Finding the biaxial strain in the (010) plane that gives ZrHf2TiSi4 (Pm) a prescribed mean nearest-neighbour distance

The question to be answered is at which biaxial strain in the (010) plane the mean nearest-neighbour distance of ZrHf2TiSi4 (Pm) reaches 2.5538 Å, within 0.0008 Å. It is answered by calculations with PET-OMAD-S in UPET 0.3.1. It is assumed that runs are possible at -1.6, -0.8, 0, +0.8 and +1.6 % and at no other settings.

At -1.6 %, the calculation yields 2.5358 Å. It is known that stretching a crystal usually moves its atoms apart. With the current value too low, the setting is therefore moved to -0.8 %, and 2.5417 Å is obtained. A straight-line estimate from the last two runs gives approximately +0.84 %. The nearest possible setting, +0.8 %, is taken, and a value of 2.5524 Å results. As the previous step was correct in direction but short of the target, the next run is made at +1.6 %, giving 2.5543 Å. The result agrees with the target within the tolerance, so the search is stopped after four runs.